# Tuning the volume per atom of MgZnO2 (R-3m) through the biaxial strain in the (0001) plane

Our aim is a volume per atom of 9.33 Å³ for MgZnO2 (R-3m), within 0.03 Å³, by choosing the biaxial strain in the (0001) plane. We find the right setting through SevenNet-0 calculations done with SevenNet 0.13.0. Calculations can be run only at the settings -4.5, -3, -1.5 and 0 %.

A first run at 0 % gives a value of 9.93 Å³.
We know that stretching a crystal usually gives it more volume. With the current value too high, this points to -1.5 % as the next setting, and the run there gives 9.73 Å³.
A straight line through the last two runs reaches the target at about -4.5 %. The nearest setting available is -4.5 %, which gives 9.34 Å³.
Since this falls within the tolerance, the search ends after three runs.